This section follows a search for the share of Ga replaced by Sc that gives GaCuO2 (R-3m) a lattice parameter c of 17.0902 Å, within 0.0090 Å, the lattice parameter c being calculated with PET-OMAD-S in UPET. Runs are possible at no settings other than 0, 33.3, 66.7 and 100 %, so the question can be answered only to within the spacing of this set.

A first calculation at 100 % yields 16.9422 Å. Since the first run used a boundary setting and fell short of the target, there was no choice about the direction in which to proceed. The following run, with 66.7 %, gave 16.9999 Å. On a linear estimate based on the last two runs the target lies at roughly 15 %. Of the settings available, 0 % comes closest, and there the result is 17.1203 Å. The target is now bounded by the results at 0 % and 66.7 %. A run at 33.3 %, which lies between the two, gives 17.0948 Å. That is close enough to 17.0902 Å, so no further run is needed. If one interpolates between the runs, the value of exactly 17.0902 Å corresponds to about 34.9 %.